# Screening of crystals of space group P2_1/c for a set maximum zone-centre phonon frequency without LO shift

Among 16 crystals of space group P2_1/c, a crystal with a maximum zone-centre phonon frequency without LO shift of 463 cm⁻¹, within 20 cm⁻¹, is sought. Each maximum zone-centre phonon frequency without LO shift comes from a PBEsol calculation in VASP 6.6.1, done one candidate after another.

From earlier calculations, the volume per atom is known for every candidate:

| candidate | volume per atom (Å³) |
|---|---|
| TiSiO4 | 9.05 |
| SnSiO4 | 9.85 |
| TaSeN | 14.35 |
| HfO2 | 11.28 |
| ZrO2 | 11.65 |
| PdPtTe4 | 23.78 |
| TiGeO4 | 9.91 |
| ZrSe2 | 22.72 |
| LiLa2TaO6 | 12.71 |
| HfSnO4 | 12.31 |
| OsAsS | 16.22 |
| HfTiO4 | 11.32 |
| RbAuBr4 | 33.17 |
| FeAsS | 13.88 |
| ZrSiO4 | 10.04 |
| Na2Be2O3 | 9.01 |

Earlier results for crystals of space group P2_1/c show that those with a larger volume per atom mostly have a lower maximum zone-centre phonon frequency without LO shift, and this guides the choice.

First, HfSnO4 is calculated, giving 767 cm⁻¹.

Since the result is too high, PdPtTe4 is chosen for its larger volume per atom (23.78 Å³). It gives 162 cm⁻¹.

Drawing a straight line through the last two results points to a volume per atom of about 18.07 Å³. OsAsS, with 16.22 Å³, is nearest among those left and gives 482 cm⁻¹.

The search is complete, since this crystal's result is within the tolerance.